Ni3Ag3Sn2 (Pm): strain along [100] under uniaxial stress needed for a given density

Target: a density of 9.467 g/cm³ (within 0.006 g/cm³) for Ni3Ag3Sn2 (Pm). The strain along [100] under uniaxial stress is varied and each setting is calculated with PET-OMat-S in UPET. The answer is limited to the computed settings, which are -1.6, -0.8, 0, +0.8 and +1.6 %.

The first run, at +1.6 %, gives 9.379 g/cm³. The last result is too low. As stretching a crystal usually lowers its density, the next candidate is 0 %, whose run gives 9.438 g/cm³.

Drawing a straight line through the last two runs puts the target near −0.79 %. The closest available setting is −0.8 %, which gives 9.463 g/cm³. The result meets the target of 9.467 g/cm³ within the tolerance. The search is complete.